# Solution: choosing among crystals that contain scandium by formation energy

Here the candidates are 14 crystals that contain scandium, and the target is a formation energy of -1.256 eV/atom within 0.030 eV/atom. We compute it with rVV10 in Quantum ESPRESSO 7.5 for one crystal at a time. The table below lists the volume per atom for each candidate, taken from earlier calculations.

```
candidate    structure  volume per atom (Å³)
ScPbPI2          P-6m2                  38.8
ScGeSnSbTe5       P3m1                  31.7
Sc2Ge2Se5        P-3m1                  24.3
ScCuS2           I-42d                  21.4
Sc2CuAgS4          I-4                  22.9
ScSn2SbSe5        P3m1                  27.3
Sc2Ge2Se2S3       P3m1                  22.5
ScAgS2           I-42d                  24.6
ScGe2SbSe5        P3m1                  25.1
ScInN2            R-3m                  12.4
Sc3GeSbSe7        P3m1                  25.4
Sc2Ge2Te5        P-3m1                  29.8
ScSn2SbTe5        P3m1                  32.9
Sc2Ge2Se3S2      P-3m1                  23.0
```

In earlier work on crystals that contain scandium, crystals with a larger volume per atom mostly had a higher formation energy. We rely on this trend, within crystals that contain scandium, to pick the next candidate.

We start with Sc3GeSbSe7 and obtain -1.103 eV/atom.

That is too high, so the next candidate has a smaller volume per atom: Sc2CuAgS4, with 22.9 Å³. It gives -1.260 eV/atom.

That makes it the crystal we set out to find.